### Finding a crystal with a given estimated Vickers hardness among crystals that contain aluminium

Goal: among 13 crystals that contain aluminium, find one whose estimated Vickers hardness is 13.93 GPa within 0.30 GPa. Method: PBEsol calculations in the unnamed code, one candidate after another. Earlier calculations give the volume per atom of each candidate, as listed below.

| candidate | volume per atom (Å³) |
|---|---|
| Al2In4PN5 (P3m1) | 15.08 |
| AlInBAs3 (Cm) | 20.82 |
| Al5Sb3As2 (Imm2) | 26.48 |
| Al4Ga2Sb3As2P (Pm) | 25.29 |
| AlGaIn2AsP3 (Cm) | 23.31 |
| Al5AsP3N (Imm2) | 18.30 |
| Al3GaIn2N6 (P1) | 12.05 |
| Al4PN3 (P-43m) | 12.62 |
| AlGa5As5P (P3m1) | 22.24 |
| Al2Ga4As5P (C222) | 22.28 |
| AlInP2 (R3m) | 22.81 |
| Al5Sb3P2 (R3m) | 25.45 |
| Al4GaInAs2P4 (C2) | 21.92 |

For crystals that contain aluminium, earlier results give a useful rule: when the volume per atom is larger, the estimated Vickers hardness is mostly lower. The choice below follows this rule.

We start with AlGa5As5P, which gives 6.54 GPa.

The value is short of the target, so a crystal with a smaller volume per atom comes next. For Al3GaIn2N6, with 12.05 Å³, the result is 13.92 GPa.

The value is within the tolerance. This crystal is therefore the one sought, and the search ends after two runs.